Calculations with PBE+D3(BJ) in VASP are used to find the biaxial strain in the (0001) plane at which the mean nearest-neighbour distance of Sb2Te3 (R-3m) comes to 3.018 Å, within 0.002 Å. The available runs cover -2, -1, 0, +1 and +2 % and nothing in between.

Starting from 0 %, the calculation gives 3.035 Å. It is known that stretching a crystal usually moves its atoms apart. With the current value too high, the search moves to -2 % and obtains 3.017 Å. With the target reached within the tolerance, no further runs are needed. In total the search took two runs.